The aim is to identify which of 10 films with (110) faces has a surface energy of 2.88 J/m² within 0.07 J/m². Candidates are calculated one after another with PET-OMAD-S+D3(BJ) in UPET 0.3.1.

The mean nearest-neighbour distance of each candidate, known from earlier calculations, is listed below.

```
candidate     crystal structure    film  mean nearest-neighbour distance (Å)
NaLiCl2(110)             P4/mmm  10.7 Å                                2.542
GaN(110)            zinc blende   4.8 Å                                1.873
InAs(110)           zinc blende   4.3 Å                                2.593
AlN(110)            zinc blende   7.8 Å                                1.838
NaAgO(110)               I4/mmm  13.2 Å                                2.116
ZnBeTe2(110)              I-42d  10.3 Å                                2.430
GaAs(110)           zinc blende   4.0 Å                                2.405
GaAlSb2(110)              I-42d   4.3 Å                                2.608
HfO2(110)                Pca2_1  10.9 Å                                2.028
AgCl(110)             rock salt   9.6 Å                                2.649
```

Candidates are selected using a trend found in earlier results for films with (110) faces: those with a larger mean nearest-neighbour distance mostly have a lower surface energy.

The search starts with HfO2(110), which gives 2.15 J/m². A smaller mean nearest-neighbour distance is sought in the next candidate because the last result lies below the target. This leads to AlN(110), with 1.838 Å, which gives 2.85 J/m². The search ends here, since this crystal reaches the target of 2.88 J/m² within the tolerance after two runs.